Which share of S replaced by Se gives SiS2 (I-42d) a formation energy of -0.668 eV/atom, within 0.010 eV/atom? Calculations with PBEsol in VASP will tell us. The runs available to us cover 0, 25, 50, 75 and 100 %, and nothing in between.

At 75 %, the first calculation comes out at -0.466 eV/atom. Too high, then. With a single point there's no telling which direction helps, so we try 100 % and get -0.406 eV/atom.

We stepped away from the target there. On the other side, at 25 %, the result is -0.595 eV/atom. Right direction, but not far enough yet. Next is 0 %, further along, with -0.665 eV/atom. So we are within the tolerance of the target and can stop here.